On the transverse speed of sound of crystals of two elements and the choice of a crystal with a set value

Among 14 crystals of two elements, a crystal with a transverse speed of sound of 1.8 km/s, within 0.1 km/s, was sought by calculating the transverse speed of sound of one candidate after another with SevenNet-l3i5 in SevenNet.

Values of the volume per atom from earlier calculations are available for all candidates and are given in the table.

```
candidate    structure  volume per atom (Å³)
TaW               Cmmm                17.099
Co5Ir             C2/m                11.604
CoNi3           I4/mmm                10.839
Cd7Pd3           Im-3m                21.776
ZrCo3       Cu3Au type                13.222
AlP            WC type                16.652
MnNi3       Cu3Au type                11.289
Fe2Ni           I4/mmm                11.566
FeSi             P2_13                11.018
InAs       zinc blende                29.672
NbW3             Fm-3m                16.698
LuS          rock salt                19.490
CuCl          wurtzite                19.686
MnAg3       Cu3Au type                17.281
```

Among crystals of two elements, a larger volume per atom has in earlier results mostly gone with a lower transverse speed of sound, which served as a guide in choosing the next candidate.

The first candidate is NbW3, whose transverse speed of sound comes out as 2.1 km/s. Since the value exceeds the target, the next candidate is LuS, whose volume per atom is larger at 19.490 Å³. Its result is 1.8 km/s. Its result meets the target of 1.8 km/s within the tolerance, which identifies it as the crystal sought.